For CdS (wurtzite), I searched for the share of Cd replaced by Hg that brings the density to 6.3 g/cm³ ± 0.1 g/cm³. All runs used Stillinger-Weber in LAMMPS 22 Jul 2025. My runs are restricted to a fixed set of settings, namely 0, 33.3, 50, 83.3 and 100 %.

I began with a run at 0 %, which gave 4.8 g/cm³. I started at the end of the available range and got a value that was too low. That leaves only the settings on one side, and I continued with 33.3 %, which gave 5.8 g/cm³.

The linear estimate from the two latest runs is 50 %. Taking the nearest setting, 50 %, I obtained 6.3 g/cm³. The result lies within the tolerance of the target, so no further runs are needed.